## The biaxial strain in its plane at which VAlSe4 (single layer) reaches the wanted work function

Our aim was to tune the biaxial strain in its plane until the work function of VAlSe4 (single layer) came within 0.007 eV of 5.624 eV. All runs were done in GPAW 26.7.0 with r2SCAN. We did not relax the structures in this step. They had already been relaxed with PBEsol. The runs were limited to -0.75, 0, +0.75 and +1.5 %, so no other settings were available to us.

The first run, at 0 %, gives 5.604 eV.

The result is too low. With only one point the direction is unclear, so we checked +0.75 % as well: 5.640 eV.

We could not find a setting that hits 5.624 eV within the tolerance. It sits between the results of the neighbouring settings 0 % and +0.75 %. Of these, +0.75 % comes closest with 5.640 eV. Drawing a straight line between them suggests the target would be reached at about +0.42 %.